## Pressure as a control on the lattice parameter c of NaS (P-62m)

This search targets a lattice parameter c of 5.27 Å, within 0.01 Å, for NaS (P-62m). The variable is the pressure, and PBE calculations in VASP supply each value. We restrict the runs to 0, 0.5, 1 and 2 GPa, and no intermediate settings are computed.

A first run at 0 GPa returns 5.38 Å. The search now has a value that is too high. Because pressure usually shortens the lattice parameters, it turns to 0.5 GPa, and this run produces 5.35 Å.

From the last two runs, a linear estimate gives about 1.83 GPa. The nearest setting we can use is 2 GPa, which yields 5.27 Å. This meets the target of 5.27 Å within the tolerance, so no further runs are needed.